This brief seeks the biaxial strain in the (0001) plane that brings the mean nearest-neighbour distance of Si3Ge (P3m1) to 2.3852 Å within 0.0002 Å, using CHGNet 0.3.0 in the chgnet package. Runs can be performed only at -2.4, -1.2, 0, +1.2 and +2.4 %.

The search starts at 0 %, which gives 2.3843 Å. +1.2 % is chosen next because the value is too low and stretching a crystal usually moves its atoms apart. It gives 2.3845 Å. Moving on in the same direction to +2.4 % gives 2.3851 Å. That meets the target of 2.3852 Å within the tolerance, and the search stops after three runs.